# Search over thickness of a film with (001) faces for the mean nearest-neighbour distance of HfTa2C3 (Immm)

Calculations with PBE in VASP were used to find the thickness of a film with (001) faces at which the mean nearest-neighbour distance of HfTa2C3 (Immm) came to 2.2292 Å, to within 0.0010 Å. Runs were available for 4.8, 9.6, 14.4 and 19.2 Å, and only for these.

The run at 9.6 Å came first and yielded 2.2124 Å. Since the result was too low and a single run gave no direction, a second run followed at 4.8 Å. The result was 2.2102 Å.

The last step went the wrong way, so 14.4 Å, on the other side, was run next. It gave 2.2227 Å. Since the last step had not gone far enough, the search continued to 19.2 Å. The result was 2.2298 Å. This lay close enough to 2.2292 Å, and the search was ended after four runs.